### Screening films with (100) faces by net spin moment per atom

Which of 17 films with (100) faces has a net spin moment per atom of 0.306 μB, within 0.060 μB? We calculate the net spin moment per atom with r2SCAN in the unnamed plane-wave code, one candidate after another. The crystal structures come from an earlier relaxation with PBEsol. The following table shows the density of states near the Fermi level of each candidate, taken from earlier calculations.

\begin{tabular}{lrrr}
\hline
candidate & crystal structure & film & DOS within 0.2 eV of the Fermi level (states/eV per atom) \\
\hline
AlCoRh2(100) & – & 8 Å, Al at the surface & 0.71 \\
Ti3Cr2N5(100) & C2/m & 17.0 Å & 0.30 \\
Fe2Co3NiIr(100) & – & 10 Å, Ir at the surface & 0.81 \\
Mn2Fe3Co4Ni6(100) & – & 11 Å, Mn at the surface & 0.72 \\
ThCo2Si2(100) & I4/mmm & 8.0 Å & 0.51 \\
Ni5Pd(100) & – & 8 Å, Ni at the surface & 1.02 \\
Th5Mn4Pd6Si10(100) & – & 10 Å, Mn at the surface & 0.54 \\
Mn5Fe3Os2B10(100) & – & 7 Å, Os at the surface & 0.46 \\
Mn4BP3(100) & – & 10 Å, B at the surface & 0.54 \\
Li4VNiO4F2(100) & – & 9 Å, Ni at the surface & 0.16 \\
ThFe2SiC(100) & Cmcm & 7.7 Å & 0.63 \\
Ni3PdPt2(100) & – & 8 Å, Pt at the surface & 1.09 \\
MnFeB2(100) & – & 7 Å, Fe at the surface & 0.51 \\
CoRuSiGe(100) & P2\_1 & 13.9 Å & 0.38 \\
Co3PdRu3Si3Ge2(100) & – & 14 Å, Pd at the surface & 0.36 \\
YMnAl(100) & P4/nmm & 6.3 Å & 0.75 \\
LaMnAs(100) & – & 8 Å, La at the surface & 0.77 \\
\hline
\end{tabular}

For films with (100) faces, earlier results link a higher density of states near the Fermi level to a mostly larger net spin moment per atom, and the search relies on this link.

We calculate Ni5Pd(100) first and obtain 0.708 μB. The result is too high. A lower density of states near the Fermi level points to Fe2Co3NiIr(100), with 0.81 states/eV per atom, and the calculation gives 1.754 μB. Contrary to the rule of thumb, Fe2Co3NiIr(100) takes the result further from the target, which shows that the density of states near the Fermi level is not all that counts. We continue with Li4VNiO4F2(100), whose density of states near the Fermi level is lower at 0.16 states/eV per atom, because the last result is too high. This yields 0.250 μB. With this value within the tolerance, the search has found its crystal after three runs.